This section determines the biaxial strain in the (001) plane that brings the minimum direct gap of Cd2SeSO8 (Amm2) to 4.02 eV within 0.01 eV. The calculations use HSE06@PBE in GPAW. The geometries rest on PBE, with which we relax each crystal before the calculations reported here. The setting must come from the list -1.6, -0.8, 0, +0.8 and +1.6 %, as these are the only values at which a run is possible.

We start the search at 0 %, which gives 4.11 eV.

We are above the target but cannot yet tell which way to move, so we calculate at +1.6 % as well. This gives 4.00 eV.

Since the target falls between the values at 0 % and +1.6 %, the next run goes to +0.8 %, which lies between them. We obtain 4.06 eV.

Both +0.8 % and +1.6 %, two adjacent settings, miss the tolerance, although their results enclose the target 4.02 eV. The best available choice is +1.6 %, with 4.00 eV. Linear interpolation between the two results gives about +1.33 % as the point where the target lies.

The following table lists every run described above, in the order in which it was made.

```
strain (%)  minimum direct gap (eV)
0                              4.11
1.6                            4.00
0.8                            4.06
```